Which of the 13 crystals that contain gold has an effective electron mass of 0.960 mₑ, to within 0.030 mₑ? The effective electron mass is calculated for one candidate at a time with PBE in VASP. Values of band gap from earlier calculations are available for all candidates:

| candidate | structure | band gap (eV) |
|---|---|---|
| CsAu3PCl | P3m1 | 0.612 |
| Na5AuSb2 | R-3m | 0.324 |
| NaSc2AuO4 | C2/m | 2.384 |
| K8Ag2Au2Bi3Sb | Cm | 0.920 |
| NaLiSc4Au2O8 | P-1 | 2.575 |
| Rb5AuSb2 | R-3m | 0.627 |
| Cs2InAuBr6 | Pmn2_1 | 0.568 |
| Rb3AgAu2C6N6 | P-1 | 3.233 |
| Ag5AuCl6 | R3 | 1.027 |
| GaAuO3 | C2/c | 1.296 |
| Na12CuAgAu2O8 | Amm2 | 1.461 |
| Au2SnS3 | Cc | 1.228 |
| CsAgAuCl3 | Ama2 | 2.009 |

In earlier results for crystals that contain gold, crystals whose band gap is larger mostly have an effective electron mass that is larger as well. This trend steers the search. The search starts with Au2SnS3. Its effective electron mass comes out at 0.689 mₑ. As the value falls short of the target, a crystal with a larger band gap is chosen next. This is CsAgAuCl3, at 2.009 eV, and the result is 0.976 mₑ. As this falls within the tolerance, the search ends with this crystal after two runs.